The question is at which thickness of a film with (11-20) faces the density of states near the Fermi level of VN (WC type) reaches 0.60 states/eV per atom, within 0.01 states/eV per atom. I answered it with LDA calculations in CP2K. The settings available are 5.4, 6.8, 8.1 and 9.5 Å. No other values can be run.

I started at 5.4 Å, which gives 0.74 states/eV per atom. Too high on the first try, and that try was already at one end of the range. So the remaining candidates all lie on one side, and the next run uses 6.8 Å, giving 0.65 states/eV per atom. Right direction, not far enough yet. The run at 8.1 Å gives 0.60 states/eV per atom. So 8.1 Å does it, with 0.60 states/eV per atom. That took three runs in total.